Adjustment of the density of GaBP2 (P3m1) through the strain along [0001] under uniaxial stress

Calculations with PBE, performed in Quantum ESPRESSO 7.5, are used to find the strain along [0001] under uniaxial stress that brings the density of GaBP2 (P3m1) to 3.75 g/cm³ within 0.01 g/cm³. The set of settings for which runs are possible is limited to -2, -1, 0, +1 and +2 %.

The initial run is performed at -1 % and gives 3.72 g/cm³. It is known that stretching a crystal usually lowers its density. With the value so far too low, -2 % was therefore calculated next, giving 3.75 g/cm³. This result meets the target within the tolerance. The search was accordingly concluded, two runs having been made in all.